The question here is which of the 12 crystals of space group P3m1 comes to a minimum direct gap of 0.99 eV, to within 0.10 eV. Calculations are done one candidate at a time, with r2SCAN in VASP 6.6.1. All structures were relaxed with PBE+D3(BJ) in an earlier step, and were not relaxed again for these calculations. For reference, the mean atomic mass of every candidate is given below.

| candidate | mean atomic mass (u) |
|---|---|
| Mo2TeS3 | 69 |
| AlGa2InTe4 | 99 |
| Al3Ga5Se8 | 66 |
| WMo3Se2S6 | 68 |
| Mo3SnSe3S5 | 67 |
| ZrHfSe3S | 90 |
| AlGa2InS4 | 51 |
| AlGa2InSe4 | 75 |
| ZrMoTeO8 | 40 |
| Sn2SeS3 | 69 |
| YScO3 | 36 |
| WMoTeSe3 | 107 |

For crystals of space group P3m1, earlier results link a higher mean atomic mass to a smaller minimum direct gap in most cases, so candidates were chosen with this in mind. WMoTeSe3 is calculated first and gives 0.77 eV. With the result too low, the next choice is AlGa2InTe4, which has a lower mean atomic mass (99 u). The calculation gives 1.02 eV. That matches 0.99 eV closely enough, so the search stops after two runs.